## Screening crystals of three elements for a set value of lattice thermal conductivity at 300 K

The search concerns 10 crystals of three elements. The aim is to find one with a lattice thermal conductivity at 300 K of 4 W/(m K) ± 1 W/(m K), calculating the candidates one at a time with PET-OMat-S+D3(BJ) in UPET. The candidates and their known mean atomic masses are listed here.

| candidate | structure | mean atomic mass (u) |
|---|---|---|
| CdSnAs2 | I-42d | 95.24 |
| ScInN2 | R-3m | 46.95 |
| Sr2IN | R-3m | 79.04 |
| Ga5InSb6 | P3m1 | 99.50 |
| ZnCd3Te4 | P-43m | 114.13 |
| Mg3HgSe4 | P-43m | 73.67 |
| LaLuO3 | P-6m2 | 72.38 |
| ZrGeO4 | I4_1/a | 37.98 |
| InAlN2 | R3m | 42.45 |
| Zn2TeSe | I-42d | 84.33 |

Previous results for crystals of three elements relate the two properties. Those with a higher mean atomic mass mostly have a lower lattice thermal conductivity at 300 K, and this directs the choice.

The calculation for ZrGeO4, the first candidate, yields 11 W/(m K). The result exceeds the target. The next candidate should have a higher mean atomic mass, and ScInN2, at 46.95 u, is chosen. It yields 10 W/(m K). Joining the last two results by a straight line gives a mean atomic mass of about 100.77 u for the target. Ga5InSb6, whose mean atomic mass is 99.50 u, is the nearest remaining choice and gives 6 W/(m K). A value above the target calls for a higher mean atomic mass. The choice is ZnCd3Te4, whose mean atomic mass is 114.13 u, and its result is 4 W/(m K). The search is complete. This crystal is the one that was looked for.